# Locating the thickness of a film with (001) faces that yields a desired mean nearest-neighbour distance for TiSi2 (Fddd)

This section locates the thickness of a film with (001) faces at which the calculated mean nearest-neighbour distance of TiSi2 (Fddd) equals 2.489 Å, within 0.002 Å. All runs use r2SCAN in the unnamed plane-wave code. Runs can be carried out only at 4.3, 8.5, 12.8 and 17 Å, with no intermediate settings.

The search begins at 12.8 Å, with a result of 2.503 Å. This is too high, and one run does not show which direction lowers it. A second run at 17 Å gives 2.512 Å. The last step went the wrong way, so 8.5 Å, on the other side, is next. It gives 2.490 Å. The search is complete after three runs, since this value matches the target within the tolerance.